Using PBEsol in VASP, I searched for the biaxial strain in the (0001) plane at which MgRh6P4 (P-6m2) has a volume per atom of 13.54 Å³, within 0.02 Å³. Only the settings -1, 0, +1 and +2 % are open to calculation here.

A first calculation at +1 % gives 13.63 Å³. The current value is too high. From physics, stretching a crystal usually gives it more volume. The next setting is therefore 0 %, and there the value is 13.53 Å³.

I accepted this value, since it lies within the tolerance, and made no further runs. Between the runs, an interpolation puts exactly 13.54 Å³ at about +0.10 %.